The shortest interatomic distance of HfO2 (Pca2_1) as a function of pressure

The aim is to determine at which pressure the shortest interatomic distance of HfO2 (Pca2_1) reaches 2.035 Å, within 0.001 Å. This is addressed with calculations at the PBE level in the unnamed code. Calculations are available only at -1, 0, 0.3, 1.5, 3, 5 and 7.5 GPa.

At 0 GPa, the starting point, the calculation gives 2.045 Å. Pressure usually brings the atoms closer together, as is known. As the value so far is too high, the search continues with 3 GPa, which produces 2.039 Å. A linear estimate from the last two runs places the target at about 5.00 GPa. The run is made at 5 GPa, the nearest available setting, and gives 2.035 Å. The result meets the target of 2.035 Å within the tolerance, so the search stops after three runs.